# Finding the pressure that gives ZnFeCoSi (F-43m) a chosen lattice parameter a

Which pressure gives ZnFeCoSi (F-43m) a lattice parameter a of 5.629 Å, within 0.005 Å? To find out, we calculate the lattice parameter a with SCAN in VASP at several settings. We can carry out runs at 0, 3, 6 and 9 GPa and at no other settings.

Our first calculation is made at 0 GPa. It gives 5.722 Å. So far the value is too high. Physics gives a clear hint here: pressure usually shortens the lattice parameters. Following that hint, we move to 3 GPa and obtain 5.689 Å. A linear estimate from the last two runs puts the target near 8.5 GPa. The nearest setting we can use is 9 GPa, and it gives 5.628 Å. This meets the tolerance, and no further runs are needed.